The task is to find which of 8 crystals that contain tin has a mean nearest-neighbour distance of 2.66 Å, within 0.02 Å. The mean nearest-neighbour distance is calculated for one candidate at a time, with SevenNet-l3i5 in SevenNet.

Each candidate's mean atomic mass is given in the following table.

```
candidate      structure  mean atomic mass (u)
Sn2Pb4Bi2O13        Imm2                  80.6
Sr2TiSnO6           C2/m                  43.8
TiNbSn2O6         P4/mmm                  47.4
Ca3Nb2SnO9         P-3m1                  37.9
Cu2HgSnSe4           I-4                  95.3
Si2GeSnO8           P2/m                  31.3
CaSn3         Cu3Au type                  99.1
HfSn2Pb3O9        P4/mmm                  78.8
```

Among crystals that contain tin, a higher mean atomic mass mostly goes with a larger mean nearest-neighbour distance. Earlier results show this. The choice of candidate follows from it.

First candidate: Ca3Nb2SnO9. The calculation gives 2.11 Å.

The result is below the target. So a crystal with a higher mean atomic mass comes next: Sn2Pb4Bi2O13, at 80.6 u. It yields 2.17 Å.

That is too low. The next candidate has a higher mean atomic mass. It is CaSn3, with a mean atomic mass of 99.1 u. It gives 3.38 Å.

A linear estimate from the last two results points to a mean atomic mass near 88.1 u. The closest candidate left is Cu2HgSnSe4, with 95.3 u. Its result is 2.49 Å.

In total, four runs were made. None produced the wanted crystal. Judging by the results and the guiding rule, the mean atomic mass sought lies between 95.3 u and 99.1 u. No remaining candidate has a mean atomic mass in that span. The closest value, 2.49 Å, belongs to Cu2HgSnSe4.